In this example we search among 10 films that contain lanthanum. The goal is a surface energy of 0.6 J/m², within 0.1 J/m². We run PET-OMat-S+D3(BJ) calculations in UPET 0.3.1, one candidate after another.

We already know the mean nearest-neighbour distance for every candidate from earlier calculations. Here they are.

| candidate | crystal structure | film | mean nearest-neighbour distance (Å) |
|---|---|---|---|
| LaCl3(0001) | P6_3/m | 6.6 Å | 2.7907 |
| LaZnSbO(100) | P4/nmm | 8.4 Å | 2.4636 |
| La2ZnP2Te(11-20) | P-6m2 | 6.9 Å | 2.5899 |
| LaScO3(001) | Pnma | 5.6 Å | 2.1009 |
| NaLaTe2(10-10) | R-3m | 4.0 Å | 3.0151 |
| Na2LaLuS4(010) | C2/m | 6.1 Å | 2.6822 |
| LaLuO3(11-20) | P3m1 | 7.5 Å | 2.1760 |
| LaAsTe(010) | Pnma | 8.3 Å | 2.8144 |
| LaGdO3(11-20) | P3m1 | 3.8 Å | 2.1898 |
| LaAlO3(100) | I4/mcm | 8.1 Å | 1.9684 |

The mean nearest-neighbour distance is a good guide here. For films that contain lanthanum, earlier results show that a larger mean nearest-neighbour distance mostly means a lower surface energy. We choose candidates with this in mind.

The first candidate is Na2LaLuS4(010). Its surface energy comes out as 1.1 J/m². The result is above what we want. We turn to NaLaTe2(10-10), which has a larger mean nearest-neighbour distance of 3.0151 Å. Its calculation gives 0.7 J/m². This is the crystal we were looking for. The search stops here.